The question here is which of 10 crystals with the cubic perovskite structure has a refractive index at 589 nm of 1.420, within 0.020. The refractive index at 589 nm is calculated one candidate at a time with HSE06 in VASP.

The table below lists the minimum direct gap of each candidate, taken from earlier calculations.

| candidate | minimum direct gap (eV) |
|---|---|
| LaInO3 | 4.54 |
| HfGeO3 | 2.90 |
| KCdF3 | 6.85 |
| LaYO3 | 3.47 |
| GeSiO3 | 3.51 |
| SrTiO3 | 3.70 |
| LaAlO3 | 5.05 |
| TiGeO3 | 3.17 |
| ZrGeO3 | 2.85 |
| KTaO3 | 4.16 |

Earlier results for crystals with the cubic perovskite structure show that those with a larger minimum direct gap mostly have a lower value of the refractive index at 589 nm. This was used to guide the choice of candidates. The search starts with SrTiO3, which gives 2.224. The value is too high. The next choice is therefore LaAlO3, which has a larger minimum direct gap of 5.05 eV, and its result is 2.001. Since the result is above the target, a crystal with a larger minimum direct gap is chosen next. This is KCdF3, whose minimum direct gap is 6.85 eV, and it gives 1.406. This is within the tolerance of the target, so this crystal is the one that was looked for.